Which of 8 crystals of space group Pn-3m has a longitudinal speed of sound of 2.98 km/s, within 0.08 km/s? Longitudinal speed of sound is calculated for one candidate at a time with PBEsol in VASP 6.6.1. The table lists the volume per atom of every candidate, taken from earlier calculations.

| candidate | volume per atom (Å³) |
|---|---|
| Cu2O | 12.633 |
| NaLi3S2 | 17.470 |
| KNa3O2 | 16.271 |
| Na3LiTe2 | 29.785 |
| Al3GaAu2 | 18.099 |
| Ca3MgGe2 | 28.146 |
| Cd3Sb2 | 30.147 |
| NaLi3Te2 | 25.139 |

Among crystals of space group Pn-3m, a larger volume per atom has mostly gone with a lower longitudinal speed of sound in earlier results, and the search uses this.

1. Ca3MgGe2 is calculated first. Result: 4.78 km/s.
2. Above target. A candidate with a larger volume per atom is taken: Cd3Sb2, volume per atom = 30.147 Å³, giving 2.80 km/s.
3. Linear estimate from the last two results: volume per atom ≈ 29.965 Å³. Nearest remaining candidate: Na3LiTe2 (29.785 Å³), result 3.40 km/s.

Status: no match. Expected volume per atom range, from the results so far and the search rule: 29.785 Å³ to 30.147 Å³. Untried candidates in that range: none. Closest result: Cd3Sb2, with 2.80 km/s.